We used UPET 0.3.1 with PET-OMat-S to work out which share of As replaced by Bi gave NiAsP (Pca2_1) a lattice parameter a of 5.9648 Å, allowing 0.0300 Å either way. Only the settings 0, 25, 50, 75 and 100 % are admissible for the calculations.

To begin with we ran at 0 %, and the result was 5.6241 Å.

That first run, at the outermost setting, gave a value that was too low. Nothing lay past it, so we went the other way to 25 %, and the result was 5.7362 Å.

Joining the last two results with a straight line pointed to about 76 % for the target. The run at 75 %, the nearest available setting, gave 5.9826 Å.

That fell inside the tolerance, and we were done after three runs.